The search here runs through 13 crystals that contain caesium, looking for a minimum direct gap of 8.4 eV within 0.3 eV. Each candidate is calculated in turn with G0W0@PBE, using VASP. These values rest on structures that had already been relaxed with a different method, PBE.

Known values of mean atomic mass for all candidates are collected below.

```
candidate          mean atomic mass (u)
CsNbO3 (Amm2)                        55
CsLiMoO4 (F-43m)                     43
Cs2O (R-3m)                          94
Cs5RbBr6 (P2/m)                     102
Cs2NaYF6 (Fm-3m)                     49
CsI (CsCl type)                     130
Cs2NaInF6 (Fm-3m)                    52
CsNaF2 (R-3m)                        48
CsClO4 (F-43m)                       39
CsPbBr3 (Amm2)                      116
CsAu3PCl (P3m1)                     132
CsSbF6 (R-3)                         46
Cs2PtI3Cl3 (R3m)                    105
```

Previous results offer a hint for crystals that contain caesium: where the mean atomic mass is higher, the minimum direct gap is mostly smaller. The search starts with CsI, which gives 5.8 eV. Since the value is below the target, Cs2PtI3Cl3 follows, its mean atomic mass of 105 u being lower. It returns 3.2 eV. The result for Cs2PtI3Cl3 moved away from the target, against the rule of thumb, so mean atomic mass is not all that counts. The search goes on. Since the value is below the target, CsLiMoO4 follows, its mean atomic mass of 43 u being lower. It returns 6.4 eV. To bring the value up, a crystal with a lower mean atomic mass is chosen: CsClO4, at 39 u. It gives 8.5 eV. This is the crystal the search was looking for, found after four runs.